Using PBE in VASP 6.6.1, we looked for the biaxial strain in the (0001) plane at which the minimum direct gap of MgCdS2 (R-3m) equals 1.594 eV to within 0.008 eV. Only the settings -1.5, -0.75, 0, +0.75 and +1.5 % are available for runs, so the search is limited to these.

At +0.75 %, the first calculation yields 1.502 eV.

Because the result is too low and the trend is not yet known, a second calculation follows at -0.75 %, with 1.591 eV. That is close enough to the target of 1.594 eV, and no further runs are needed.